The question is at which biaxial strain in the (111) plane the in-plane stress of MnTe (zinc blende) reaches -0.372 GPa, within 0.080 GPa. Calculations with PBEsol in VASP are used to answer it. The accessible settings are limited to -1.5, -0.75, +0.75 and +1.5 %.

The search begins at +1.5 %, which yields 0.799 GPa. So far the value is too high. The relevant fact is that more stretching needs more tensile stress. Accordingly, +0.75 % is tried next. Its result is 0.376 GPa. Drawing a straight line through the two latest points places the target near -0.58 %. The run is made at -0.75 %, the nearest available setting, and gives -0.383 GPa. With this value the target is reached within the tolerance. The search is complete.